To find the pressure at which HfSi2GeO8 (Imm2) has a density of 6.9 g/cm³ within 0.1 g/cm³, runs at several settings are calculated with PBEsol in VASP. Calculations are available only at 0, 5, 10 and 20 GPa.

A first run at 0 GPa yields 6.4 g/cm³. So far the value is too low. It is known that pressure raises the density, and this points to 10 GPa as the next setting. The calculation there gives 6.6 g/cm³.

On a straight line through the last two runs, the target falls at roughly 25.0 GPa. The next run is therefore at 20 GPa, which gives 6.9 g/cm³. This meets the target of 6.9 g/cm³ within the tolerance, which ends the search.